We look for the pressure that brings the lattice parameter a of YScAl2N4 (Cmmm) to 6.21 Å, with a tolerance of 0.01 Å. Each run uses PBE in VASP. For this task, you pick your runs from 0, 4, 8, 12 and 16 GPa and from nothing else.

You start at 0 GPa and obtain 6.33 Å. The current value is too high. From physics we know that pressure usually shortens the lattice parameters, so 4 GPa is the sensible next choice. It yields 6.29 Å. From a linear estimate, the target lies at about 12.0 GPa. You run the nearest setting, 12 GPa, which gives 6.21 Å. That meets the target within the tolerance. The search ends here, after three runs.